### Finding the strain along [0001] under uniaxial stress at which Hg5Se4S (R3m) reaches a given density

The question was which strain along [0001] under uniaxial stress gave Hg5Se4S (R3m) a density of 7.90 g/cm³, within 0.01 g/cm³. It was answered with calculations using PBEsol in VASP. Only the settings -2, -1, 0, +1 and +2 % were available for the runs.

The search began at 0 %, which gave 7.93 g/cm³. Because stretching a crystal usually lowers its density, a result that was too high indicated which side to search next. The workflow ran +1 % and obtained 7.90 g/cm³. This met the tolerance, and no further runs were needed. In total, two runs were made.